**A search over the shear strain ε_xy for a wanted energy above the undeformed crystal of Rh (fcc)**

Target: an energy above the undeformed crystal of 6.7 meV/atom for Rh (fcc), within 0.6 meV/atom, reached by adjusting the shear strain ε_xy. Method: PBE, in the unnamed plane-wave code. Calculations are available only at the following settings: +0.29, +0.57, +0.86, +1.14, +1.43, +1.71 and +2 %.

Run 1 is made at +0.29 %. It gives 0.3 meV/atom. The present result is too low, and the energy rises as the crystal is deformed further. This points to +0.86 % as the next setting. There the value comes out at 2.4 meV/atom. The last step was not yet far enough. The next setting, +1.43 %, lies beyond it and gives 6.5 meV/atom. The result lies close enough to the target of 6.7 meV/atom, and the search stops after three runs.

All runs of this procedure are summarised in the following table, in chronological order.

```json
[
  {"strain (%)": 0.29, "energy above the undeformed crystal (meV/atom)": 0.3},
  {"strain (%)": 0.86, "energy above the undeformed crystal (meV/atom)": 2.4},
  {"strain (%)": 1.43, "energy above the undeformed crystal (meV/atom)": 6.5}
]
```